Finding the right biaxial strain in the (0001) plane for a chosen density in Sb2Te2Se (R-3m)

At which biaxial strain in the (0001) plane does the density of Sb2Te2Se (R-3m) reach 6.61 g/cm³, give or take 0.01 g/cm³? Calculations with LDA in SIESTA 5.4.2 can answer that. Only -0.75, 0, +0.75 and +1.5 % are available as settings for the runs.

The search opens at 0 %, with a result of 6.56 g/cm³. With the current value too low, we can use a simple physical fact. Stretching a crystal usually lowers its density. Following this, the search moves to −0.75 % and obtains 6.61 g/cm³. This meets the target of 6.61 g/cm³ within the tolerance, so no further runs are needed. In all, the search took two runs.